The aim was to find the biaxial strain in the (0001) plane at which the density of NdAl3NiPd (P6_3/mmc) reached 6.53 g/cm³, within 0.01 g/cm³. This was determined by calculations with PBEsol in VASP. Only the settings -1.5, -1, -0.5 and 0 % were open to calculation.

A first calculation at 0 % yielded 6.40 g/cm³.
The result up to this point was too low. Because stretching a crystal usually lowers its density, the setting was changed to -1 %. This gave 6.49 g/cm³.
A linear estimate from the last two runs gave about -1.44 %, and the calculation was therefore made at -1.5 %, the nearest setting, yielding 6.53 g/cm³.
The result lay within the tolerance around the target of 6.53 g/cm³, so no further run was made.

The runs were entered in the following table in the order in which they were performed.

```
strain (%)	density (g/cm³)
0	6.40
-1	6.49
-1.5	6.53
```